The question here is at which strain along [100] under uniaxial stress the density of TiTaCo6 (P4/mmm) reaches 10.620 g/cm³, within 0.010 g/cm³. We answer it with PBEsol calculations in GPAW. The available settings are limited to -3, -1.5, 0, +1.5 and +3 %.

At -1.5 %, the first calculation yields 10.713 g/cm³.

Our current value is too high, and stretching a crystal usually lowers its density. The search therefore moves to 0 %, which gives 10.667 g/cm³.

A straight line through the last two runs reaches the target at about +1.5 %. The nearest setting available is +1.5 %, which gives 10.617 g/cm³.

This lies within the tolerance around the target of 10.620 g/cm³, and the search stops after three runs.